Problem: at which share of N replaced by C does the lattice parameter a of TaNbN (P31m) reach 5.4170 Å, within 0.0060 Å? We answer this with r2SCAN calculations in VASP. Calculations are available only at the following settings: 0, 33.3, 66.7 and 100 %.

The first run, at 66.7 %, gives 5.3776 Å.
The value is too low, but one result does not show the direction. A second run at 0 % gives 5.2989 Å.
Reversing direction to 100 % gives 5.4197 Å.
This is within the tolerance, so the search ends.